Which of 12 germanium-doped crystals has a substitution energy of 2.422 eV, within 0.090 eV? Calculations in the unnamed code with PBE answer this, one candidate after another. For each candidate, earlier calculations provide the distance to the site's neighbours. The table collects these values.

\begin{tabular}{lrrr}
\hline
candidate & crystal structure & defect & mean distance to neighbours (Å) \\
\hline
AlB2P3 & Cmc2\_1 & Ge-doped, cell of 72 atoms & 2.385 \\
Sr3LaSi8 & R32 & Ge-doped, cell of 24 atoms & 2.481 \\
GaIn3N4 & Cm & Ge-doped, +1.2\% biaxial strain in the (001) plane, cell of 32 atoms & 1.969 \\
AlGa2N3 & R3 & Ge-doped, cell of 48 atoms & 1.934 \\
Ga4SbAsP2 & Amm2 & Ge-doped, cell of 32 atoms & 2.485 \\
GaInAsP & R3m & Ge-doped, cell of 28 atoms & 2.556 \\
ZrPt3Si4 & Pm & Ge-doped, cell of 32 atoms & 2.771 \\
AlBSb2 & R3m & Ge-doped, cell of 28 atoms & 2.780 \\
CrAl10W & P312 & Ge-doped, cell of 36 atoms & 2.813 \\
GaB5As6 & Cm & Ge-doped, cell of 36 atoms & 2.101 \\
GaAlP2 & P-4m2 & Ge-doped, cell of 32 atoms & 2.422 \\
AlIn4Sb3N2 & R3m & Ge-doped, cell of 30 atoms & 2.660 \\
\hline
\end{tabular}

Among germanium-doped crystals, a larger distance to the site's neighbours mostly goes with a lower substitution energy. Earlier results show this. We use it to choose the next candidate.

First, Ge-doped Sr3LaSi8 is calculated. Its substitution energy is -0.055 eV.

The value lies below the target. So the next candidate should have a smaller distance to the site's neighbours. We take Ge-doped AlGa2N3, whose distance to the site's neighbours is 1.934 Å. The result is 2.460 eV.

This crystal meets the target within the tolerance. No further candidates are needed.